Runs with PBEsol in VASP 6.6.1 determine at which biaxial strain in the (001) plane the strain normal to the plane of GaIn3P4 (Amm2) comes to -0.8 %, within 0.2 %. Runs are possible only at the following settings: -1.5, -0.75, +0.75 and +1.5 %.

A first run at -0.75 % yields 0.8 %.

The current value is too high. It is known that a crystal that is stretched in a plane usually gets thinner across it. The next setting is therefore +1.5 %, giving -1.6 %.

A straight line through the last two runs reaches the target at about +0.75 %. The nearest available setting, +0.75 %, gives -0.8 %.

That is close enough to the target, so the search stops here.